## Adjustment of the minimum optical phonon frequency of ThO2 (fluorite) by variation of the biaxial strain in the (001) plane

Sought is the biaxial strain in the (001) plane at which ThO2 (fluorite) has a minimum optical phonon frequency of 270 cm⁻¹ (within 2 cm⁻¹). Calculations with r2SCAN in the unnamed plane-wave code are used for this. Runs may be carried out at -2, -1, 0, +1 and +2 %, and at no other settings.

At +2 %, a value of 244 cm⁻¹ is found in the first run. Too low a value was returned by the first run, made at an extreme setting. This left settings on a single side, of which 0 % was taken next. It gave 270 cm⁻¹. The target of 270 cm⁻¹ is reached within the tolerance. No further settings were tried.